### Worked example: the strain along [1-100] under uniaxial stress at which Ta2N (P-31m) reaches a given density

The task is to find the strain along [1-100] under uniaxial stress at which Ta2N (P-31m) has a density of 15.72 g/cm³, within 0.02 g/cm³. Each trial is a PBEsol calculation in the unnamed plane-wave code. The settings at which a run can be made are -2.4, -1.2, 0, +1.2 and +2.4 %, and none besides.

A first calculation at 0 % yields 15.89 g/cm³.

As the current value is too high and stretching a crystal usually lowers its density, the search moves to +2.4 %. This gives 15.72 g/cm³.

That result is close enough to the target of 15.72 g/cm³, and the search ends after two runs.